## Setting the Fermi velocity of TaSe2 (CdI2 type) by adjustment of the biaxial strain in the (0001) plane

At what biaxial strain in the (0001) plane does the Fermi velocity of TaSe2 (CdI2 type) come to 6.12 ×10⁵ m/s, within a tolerance of 0.04 ×10⁵ m/s? This is settled by calculations at the PBE+D3(BJ) level in GPAW. Calculations are, however, available only at -4.5, -3, -1.5 and 0 %, so the answer must be drawn from these settings alone.

A first calculation at 0 % produces 5.70 ×10⁵ m/s. At the extreme setting tried first, the value came out too low. This leaves only the settings on one side of it, and of these -3 % is the next to be tried, yielding 6.44 ×10⁵ m/s.

A straight line through the last two runs reaches the target at about -1.7 %. The nearest available setting is -1.5 %, which gives 6.12 ×10⁵ m/s. This agrees with the target of 6.12 ×10⁵ m/s to within the tolerance, and the search ends after three runs.

The table that follows sets out all of these runs in the sequence in which they were performed.

```
strain (%)  mean Fermi velocity (×10⁵ m/s)
0                                     5.70
-3                                    6.44
-1.5                                  6.12
```